### Selecting from crystals that contain antimony by band gap

We look for a crystal among 10 crystals that contain antimony whose band gap is 0.42 eV, to within 0.01 eV. Each candidate is calculated in turn with PBEsol+D3(BJ), using GPAW. The crystal structures used here had been relaxed beforehand with r2SCAN.

Each candidate's mean atomic mass, which is known beforehand, is given below.

| candidate | mean atomic mass (u) |
|---|---|
| Al8Sb3As3P2 (P3m1) | 54.2 |
| NaSbS2 (C2/m) | 52.2 |
| Li6BiSb (P4/mmm) | 46.5 |
| Sb3As5Te6 (Pm) | 107.5 |
| SbAs (R3m) | 98.3 |
| SnSbPS6 (R3) | 51.5 |
| Ag6SbPTe6 (R3m) | 111.8 |
| BiSb (rock salt) | 165.4 |
| GaIn5Sb3As3 (Cm) | 102.8 |
| Ag3SbO4 (P-43n) | 63.7 |

Among crystals that contain antimony, a higher mean atomic mass has mostly gone together with a smaller band gap in earlier results. The search uses this as a guide. We start with Ag6SbPTe6, which gives 0.30 eV. Since the value is too low, the next candidate is SbAs, with a lower mean atomic mass of 98.3 u. Its result is 0.00 eV. This does not follow the rule of thumb: SbAs takes the result away from the target. Other factors besides the mean atomic mass play a part, and the search goes on. Since the value is too low, the next candidate is Li6BiSb, with a lower mean atomic mass of 46.5 u. Its result is 0.42 eV. This is the crystal that was looked for, so the search ends here.